# Crystals of three elements selected by their maximum atomic orbital moment

Among 9 crystals of three elements, we search for one whose maximum atomic orbital moment equals 0.055 μB to within 0.003 μB. Each candidate is calculated in turn with r2SCAN+SOC in VASP. Structural relaxation had been carried out beforehand with PBEsol, and these structures were used without change. Each candidate's maximum atomic spin moment is known from earlier calculations. These values are shown below.

| candidate | max. spin moment of an atom (μB) |
|---|---|
| VPbO2 (R-3m) | 1.72 |
| FeNiPd2 (P2/m) | 3.28 |
| GaCo4Ni3 (P4/mmm) | 1.84 |
| GdLuO3 (P-3m1) | 6.73 |
| CdCoO2 (P4/mmm) | 2.68 |
| FeCo2Ni (P2/m) | 2.85 |
| CuSiO3 (R3c) | 0.63 |
| GdLuO3 (P3m1) | 6.72 |
| GdNbO4 (I4_1/a) | 6.70 |

For crystals of three elements, earlier results indicate that the maximum atomic orbital moment is mostly smaller where the maximum atomic spin moment is larger. This relation helps in choosing which candidate to try. We begin with GaCo4Ni3, for which the calculation gives 0.076 μB. As the value is too high, the next candidate should have a larger maximum atomic spin moment. For FeNiPd2, with 3.28 μB, the calculation gives 0.053 μB. That crystal meets the target within the tolerance, so the search concludes here, having taken two runs.